### Finding a crystal with a given band gap among crystals of space group P-4m2 that contain sulfur

Which of 11 crystals of space group P-4m2 that contain sulfur has a band gap of 2.047 eV, within 0.080 eV? We calculate the band gap for one candidate at a time, with PBEsol in GPAW.

Earlier calculations give the volume per atom of each candidate. The table lists them.

<table>
<tr><th>candidate</th><th>volume per atom (Å³)</th></tr>
<tr><td>Mg4Te3S</td><td>30.18</td></tr>
<tr><td>AgGaS2</td><td>21.17</td></tr>
<tr><td>ZrHfSiGeS2</td><td>16.74</td></tr>
<tr><td>Hg2SeS</td><td>27.30</td></tr>
<tr><td>HfPtS4</td><td>18.08</td></tr>
<tr><td>CuAsS2</td><td>18.88</td></tr>
<tr><td>MgZnS2</td><td>20.84</td></tr>
<tr><td>YCuS2</td><td>22.47</td></tr>
<tr><td>Zn2SeS</td><td>20.71</td></tr>
<tr><td>Cd2SeS</td><td>26.25</td></tr>
<tr><td>ZnCuS2</td><td>18.08</td></tr>
</table>

Earlier data on crystals of space group P-4m2 that contain sulfur show a trend. Those with a larger volume per atom mostly also have a larger band gap. We let this trend guide the search. The search begins with AgGaS2, at a band gap of 0.482 eV. Too low. Hg2SeS has a larger volume per atom, 27.30 Å³. Its result is 0.000 eV. Hg2SeS breaks the rule of thumb. Its result moves away from the target. The volume per atom alone does not decide. We continue. We need a higher value, so we move to a larger volume per atom. Mg4Te3S has 30.18 Å³ and gives 2.075 eV. This crystal meets the target. No further calculation is needed.